## Bi3SbTe6 (single layer): adjusting share of Te replaced by Se to reach a given formation energy

The aim is to find the share of Te replaced by Se at which Bi3SbTe6 (single layer) has a formation energy of -0.328 eV/atom to within 0.009 eV/atom, using PBEsol in GPAW. We can carry out calculations at 0, 33.3, 50, 83.3 and 100 %, and at no other settings.

At 33.3 % the result is -0.197 eV/atom. Too high, but a single run gives no direction, so we added a run at 50 %. It gives -0.227 eV/atom.

The result moved towards the target without reaching it. Going further, to 83.3 %, gives -0.276 eV/atom. Right direction, not far enough: the run at 100 % yields -0.323 eV/atom. Close enough to -0.328 eV/atom, so the search is complete.